Among 13 films that contain tungsten, a crystal is sought whose density of states near the Fermi level lies within 0.02 states/eV per atom of 0.71 states/eV per atom. The density of states near the Fermi level is obtained candidate by candidate from PBE calculations in VASP 6.6.1.

The mean nearest-neighbour distance of each candidate is known from earlier calculations and is listed below.

```
candidate	crystal structure	film	mean nearest-neighbour distance (Å)
WMoC(010)	P2_12_12	10.5 Å	2.10
WSiGe(100)	I4mm	9.9 Å	2.61
Nb2W4Mo3(001)	–	14 Å, Nb at the surface	2.73
W2Mo5(110)	C2/m	13.0 Å	2.65
NbW2(001)	I4/mmm	19.4 Å	2.74
WSi2(100)	I4/mmm	6.5 Å	2.56
Nb3W3S2O10(100)	–	11 Å, S at the surface	2.05
Ni2WMo2(100)	C2/m	4.0 Å	2.56
WMoN2(100)	Pnnm	7.4 Å	2.11
W3Mo(010)	Immm	4.5 Å	2.61
CuW(110)	P4/mmm	11.2 Å	2.59
NbW(010)	Cmmm	20.5 Å	2.77
W4Mo(110)	C2/m	8.5 Å	2.62
```

Earlier results for films that contain tungsten show that those with a larger mean nearest-neighbour distance mostly have a higher density of states near the Fermi level, and this guides the choice of candidates.

The search started from CuW(110), for which the calculated density of states near the Fermi level is 0.84 states/eV per atom. Since the value exceeds the target, the next candidate was chosen with a smaller mean nearest-neighbour distance. This is WSi2(100), at 2.56 Å, and the result was 0.71 states/eV per atom. As this agrees with the target of 0.71 states/eV per atom, the crystal in question is the one sought, found after two runs.